Screening films with (110) faces that contain oxygen for a target band gap

Task: among 13 films with (110) faces that contain oxygen, find one with a band gap of 3.318 eV, within 0.100 eV. Method: PBE. Program: CP2K. One candidate per run.

The candidates and their mean nearest-neighbour distance, as known from earlier calculations, are as follows.

| candidate | crystal structure | film | mean nearest-neighbour distance (Å) |
|---|---|---|---|
| NbWO2(110) | – | 8 Å, W at the surface | 2.08 |
| WO2(110) | P4_2/mnm | 3.5 Å | 1.96 |
| ZnCdO2(110) | P4/mmm | 9.2 Å | 2.20 |
| Mg2Cd3O5(110) | – | 8 Å, Mg at the surface | 2.20 |
| Ge2N2O(110) | – | 9 Å, N at the surface | 1.79 |
| CdO(110) | – | 8 Å, Cd at the surface | 2.32 |
| LaTaO4(110) | C2/m | 7.7 Å | 1.98 |
| TiO2(110) | P4_2/mnm | 6.5 Å | 1.86 |
| SiO2(110) | rutile | 9.0 Å | 1.75 |
| Ta2O5(110) | Cmmm | 11.0 Å | 1.90 |
| HfSiO4(110) | F-43m | 8.7 Å | 1.67 |
| TaBiO4(110) | I4_1/amd | 7.9 Å | 1.94 |
| Ge6P2N4O3(110) | – | 9 Å, P at the surface | 1.85 |

Earlier data on films with (110) faces that contain oxygen: mean nearest-neighbour distance and band gap mostly move in opposite directions. So a larger mean nearest-neighbour distance points to a smaller band gap. This guides the selection.

1. First candidate: CdO(110). Its band gap comes out at 0.000 eV.
2. Too low. So the next candidate has a smaller mean nearest-neighbour distance. This is Ta2O5(110), at 1.90 Å. Result: 2.388 eV.
3. A straight line through the last two results puts the target at a mean nearest-neighbour distance of about 1.74 Å. Closest among those left is SiO2(110) (1.75 Å), which gives 3.383 eV.

The result is within the tolerance. This crystal is the answer. The search took three runs.